### Determination of the biaxial strain in the (001) plane that sets the density of In5As4P (Cm)

Target: a density of 5.48 g/cm³ for In5As4P (Cm), within 0.01 g/cm³. Parameter: biaxial strain in the (001) plane. Method: GFN1-xTB in tblite 0.8.0. Permitted settings for the runs: -4.5, -3, -1.5 and 0 %.

A first calculation at 0 % yields 5.41 g/cm³. So far the value is too low. It is known that stretching a crystal usually lowers its density. The next setting is therefore -3 %, which gives 5.55 g/cm³.

A linear estimate from the last two points puts the target near -1.5 %. The run at -1.5 %, the closest available setting, gives 5.48 g/cm³. The result is within the tolerance, so no further runs are needed. Total: three runs.